At which biaxial strain in the (001) plane does the mean nearest-neighbour distance of BaSrTi2O6 (Fm-3m) come to 2.165 Å, within 0.001 Å? We answer this with PBE calculations in GPAW. Runs are available at 0, +1.5, +3 and +4.5 % and at no other setting.

At 0 %, the first calculation yields 2.159 Å. With the value too low, the study turns to the side that the physics favours, because stretching a crystal usually moves its atoms apart. It runs +1.5 % and obtains 2.165 Å. This falls inside the tolerance, and no further run is needed.